To find out which pressure brought the band gap of SrCaPI (Pmm2) to 0.808 eV (within 0.008 eV), I did a series of calculations in CP2K with PBE+D3(BJ). Runs were possible at 0, 1.5, 3 and 4.5 GPa and at no other settings.

The starting point was 0 GPa, and the run there gave 0.735 eV. The result from the first run, made at an end setting, was too low. Because no setting existed past that end, the search could only continue in one direction, and 3 GPa gave 0.858 eV. Drawing a straight line through the last two results put the target at roughly 1.8 GPa, so I ran the closest available setting, 1.5 GPa. It gave 0.807 eV. That was within the tolerance of the target, so the search stopped there.